Which of 13 crystals that contain sodium has a band gap of 0.867 eV, within 0.100 eV? We calculate the band gap for one candidate at a time, with LDA in Quantum ESPRESSO. Before these calculations, the structures had been relaxed with PBEsol.

The table below gives the mean atomic mass of each candidate, which is known in advance.

\begin{tabular}{lrr}
\hline
candidate & structure & mean atomic mass (u) \\
\hline
NaGaTe2 & I4/mcm & 87.0 \\
NaMgAs & P4/nmm & 40.7 \\
NaLi2CuO2 & I4mm & 22.1 \\
NaNbO3 & Amm2 & 32.8 \\
Cs2NaYCl6 & Fm-3m & 59.0 \\
Na3Sb & P6\_3/mmc & 47.7 \\
K2NaRhF6 & Fm-3m & 31.8 \\
Na2O & antifluorite & 20.7 \\
Na6AsPSe4S4 & P1 & 43.0 \\
Na5LiTe6 & P-62m & 74.0 \\
NaAsTeSe & P3m1 & 76.1 \\
Na5LiS6 & Amm2 & 26.2 \\
NaInO & P4/mmm & 51.3 \\
\hline
\end{tabular}

Among crystals that contain sodium, a higher mean atomic mass mostly goes with a smaller band gap, according to earlier results. The search uses this to pick the next candidate. For Na2O, the first candidate, the band gap is 1.929 eV. The result is above the target. We turn to a crystal with a higher mean atomic mass: NaMgAs, at 40.7 u. Its result is 0.885 eV. So the search has found its crystal. It took two runs.